Screening point defects in crystals that contain carbon by change in volume per atom

The search covers 8 point defects in crystals that contain carbon and looks for a change in volume per atom of 2.8 % ± 0.2 %. Each candidate gets its own PBE calculation in VASP 6.6.1.

Each candidate already has a calculated distance to the site's neighbours. The values are these:

| candidate | crystal structure | defect | mean distance to neighbours (Å) |
|---|---|---|---|
| WMoC2 | P-3m1 | 25% In | 2.33 |
| NbAlMoC | P-6m2 | 25% Cd | 3.10 |
| Ti2C | Fd-3m | 12.5% B | 2.16 |
| K2PtC2 | P-3m1 | 16.7% Au, +2% biaxial strain in the (0001) plane | 1.99 |
| HfTaNbC3 | P-3m1 | Ti-doped, cell of 36 atoms | 2.25 |
| Hf4CN3 | Pm-3m | 12.5% P | 2.43 |
| HfSiC2 | R3m | 14.3% In | 2.32 |
| Zr3CN2 | P-3m1 | 16.7% Ta | 2.22 |

Earlier results for point defects in crystals that contain carbon show a trend: the distances to the site's neighbours and changes in volume per atom mostly rise together. This trend steers the choice of the next candidate.

1. The first calculation treats Ti-doped HfTaNbC3 and yields -1.0 %.
2. Since the value is too low, we choose NbAlMoC with 25% Cd, whose distance to the site's neighbours is larger at 3.10 Å. Its result is 2.6 %.

That is within the tolerance, so this crystal is the one sought. The search stops here.